## Determination of the biaxial strain in the (0001) plane at which LuNbSe4 (P-6m2) attains a prescribed strain normal to the plane

The biaxial strain in the (0001) plane at which the strain normal to the plane of LuNbSe4 (P-6m2) attains −0.34 %, to within 0.07 %, is to be determined. For this purpose, calculations are carried out with PBE+D3(BJ) using the unnamed code. The settings open to calculation are restricted to -1, -0.5, +0.5 and +1 %.

A first calculation is made at −0.5 %, giving 0.36 %. Because the current result is too high and a crystal that is stretched in a plane usually gets thinner across it, the search proceeds to +0.5 %. The value found there is −0.33 %. Since this falls within the tolerance, the search is complete, two runs having been made.